At what biaxial strain in the (0001) plane does the density of SiTe2 (CdI2 type) come to 5.70 g/cm³, within 0.01 g/cm³? To find out, we ran r2SCAN+rVV10 calculations in the unnamed code at several settings. Only the settings -1.2, 0, +1.2 and +2.4 % are available for runs, so the search is limited to these.

Starting from 0 %, the result is 5.61 g/cm³. Our current value is too low. Physics points the way here: stretching a crystal usually lowers its density. Following that, we moved to -1.2 % and obtained 5.70 g/cm³. With that, the result sits within the tolerance of the target, and the search closes after two runs.